The aim here is to find the biaxial strain in the (100) plane at which the band gap of ZrP2S6 (Fdd2) reaches 1.966 eV within 0.007 eV, using PBEsol calculations in Quantum ESPRESSO 7.5. Runs are available at -2.4, -1.2, 0, +1.2 and +2.4 % and at no other settings, which means the setting in question can only be one of these.

Starting at +1.2 %, the calculation gives 1.979 eV. Being too high, this value calls for a second run to settle the direction, made at +2.4 % and giving 1.946 eV. Here the search stops short of success: the target 1.966 eV lies between the results for +1.2 % and +2.4 %, with no setting in between, and neither result is within the tolerance. The closer one is +1.2 %, at 1.979 eV, and linear interpolation suggests about +1.7 %.